# Matching a target Fermi velocity among crystals that contain copper

Among 12 crystals that contain copper, we look for a crystal whose Fermi velocity equals 2.5 ×10⁵ m/s within 0.3 ×10⁵ m/s. Each candidate is calculated in turn with LDA in CP2K.

We collect the mean nearest-neighbour distance of the candidates, taken from earlier calculations, in the following table.

| candidate | mean nearest-neighbour distance (Å) |
|---|---|
| CuSe (Pmmn) | 2.39 |
| CuS (zinc blende) | 2.21 |
| Al2CuAg (P4mm) | 2.63 |
| CrCuIN (R3m) | 2.09 |
| YCu2Pb (Heusler) | 2.84 |
| Ni2CuSn (F-43m) | 2.53 |
| ZnCu (P4/mmm) | 2.53 |
| Cu2C (antifluorite) | 2.11 |
| Cu3Ge (I4/mmm) | 2.56 |
| FeCuTeSe (Pmm2) | 2.43 |
| CuO (P4_2/mmc) | 1.92 |
| CuSbS2 (P3m1) | 2.33 |

Among crystals that contain copper, a larger mean nearest-neighbour distance mostly goes with a higher Fermi velocity in earlier results. We use this trend to choose the next candidate.

Starting with Al2CuAg, we find a Fermi velocity of 8.8 ×10⁵ m/s. Being above the target, this points to a crystal with a smaller mean nearest-neighbour distance, and CrCuIN, at 2.09 Å, yields 2.6 ×10⁵ m/s. This crystal is the one sought, and the search ends.